Which of 12 crystals of space group P3m1 has a mean nearest-neighbour distance of 2.032 Å, within 0.020 Å? The mean nearest-neighbour distance is calculated with PBEsol in the unnamed code, one candidate at a time.

The table gives the known mean atomic mass for every candidate.

```
candidate      mean atomic mass (u)
Si11Ge                         31.8
Ta2NbCN2                       82.5
MgCdHgSe3                      95.7
YAlBN3                         28.1
Mg3BiSb                        80.7
TiTaC                          80.3
AgRh2Ru                       103.7
MgSnN2                         42.8
AlAuTe2                       119.8
Ca4AlGa3Si4H4                  32.1
InCuAuSn                      123.5
Sc4InBP6                       40.9
```

The choice is guided by earlier results for crystals of space group P3m1: where the mean atomic mass is higher, the mean nearest-neighbour distance is mostly larger as well.

For TiTaC, the first candidate, the result is 2.135 Å.

The result exceeds the target, so the search moves to a lower mean atomic mass: MgSnN2 (42.8 u) yields 2.046 Å.

This is the crystal the search was for, and no further candidate is checked.